Selecting from crystals of four elements by maximum zone-centre phonon frequency without LO shift

Which of 14 crystals of four elements has a maximum zone-centre phonon frequency without LO shift of 259 cm⁻¹, within 2 cm⁻¹? We calculate the maximum zone-centre phonon frequency without LO shift for one candidate at a time, with EAM in LAMMPS.

For each candidate, earlier calculations provide the mean nearest-neighbour distance. We list these values below.

\begin{tabular}{lrr}
\hline
candidate & structure & mean nearest-neighbour distance (Å) \\
\hline
Fe2CoNi2Pd3 & Amm2 & 2.5952 \\
FeNiPdPt & P2/m & 2.6034 \\
AlCo4Ni2Pt & R-3m & 2.4685 \\
CoNiCuPt & P4mm & 2.5213 \\
Fe2CoNi4Pt & Pmmm & 2.4979 \\
AlCoNiPt & Pmm2 & 2.6198 \\
Fe2Co2Ni7Pt & Pmm2 & 2.4902 \\
Fe3CoNi5Pd3 & Pmm2 & 2.5482 \\
Fe4CoNi2Pd & Amm2 & 2.5301 \\
Fe9NiPdPt & Amm2 & 2.5417 \\
CoNi4Pd2Pt & P4mm & 2.5127 \\
FeCoNiPd & Pmm2 & 2.5321 \\
Fe2CoNi2Pt3 & Pmm2 & 2.5393 \\
ZrTaW2Mo4 & R-3m & 2.7461 \\
\hline
\end{tabular}

For crystals of four elements, earlier results link the two properties: when the mean nearest-neighbour distance is larger, the maximum zone-centre phonon frequency without LO shift is mostly lower. We choose candidates with this in mind.

The first candidate is CoNiCuPt. Its maximum zone-centre phonon frequency without LO shift comes out as 282 cm⁻¹.

Too high. Fe2CoNi2Pd3 has a larger mean nearest-neighbour distance, 2.5952 Å. Its result is 258 cm⁻¹.

This is the crystal we are looking for, so the search ends.